Searching among crystals of three elements for a crystal with a chosen maximum zone-centre phonon frequency without LO shift

Among 12 crystals of three elements, the aim is to find a crystal with a maximum zone-centre phonon frequency without LO shift of 675.88 cm⁻¹, within 20.00 cm⁻¹. Each candidate is calculated in turn, using PBEsol in Quantum ESPRESSO.

Each candidate's volume per atom has been calculated before, and the table below summarizes these results.

```
candidate,structure,volume per atom (Å³)
ZrSiO,P4/nmm,12.99
CsCdH3,cubic perovskite,15.17
TlCu2S2,I4/mmm,18.21
LiHF2,I4/mcm,7.70
MgGa2O4,spinel,10.44
ScIn3N4,P-43m,15.08
Mg2AuN,R3m,14.18
TlAgSe,Pnma,23.38
CsAuO,Cmcm,29.51
LiBiO3,R3c,11.66
Li5NCl2,R-3m,13.31
Ga3AsN4,P3m1,12.42
```

Among crystals of three elements, earlier results show that those with a larger volume per atom mostly have a lower maximum zone-centre phonon frequency without LO shift. This guides the choice of the next candidate.

The first candidate is LiBiO3, whose maximum zone-centre phonon frequency without LO shift comes out as 609.82 cm⁻¹. With the last result too low, MgGa2O4 is chosen next for its smaller volume per atom of 10.44 Å³. Its calculation gives 680.15 cm⁻¹. With this value the crystal meets the requirement, and no further candidates need to be calculated.